The uniaxial strain along x is sought at which the volume per atom of GaN (wurtzite) comes to 11.56 Å³, within 0.02 Å³. The volume per atom is calculated with PBE in the unnamed code. Given: calculations can be carried out at -3, -2.4, -1.8, -1.2, -0.6 and 0 % and at no intermediate or further setting.

First run, at 0 %: 11.76 Å³. It is known that stretching a crystal usually gives it more volume. With the value too high, the search moves to −0.6 %, which gives 11.69 Å³. Estimate (straight line, last two runs): −1.71 %. Available setting closest to it: −1.8 %, with 11.55 Å³. This is within the tolerance, and the search ends.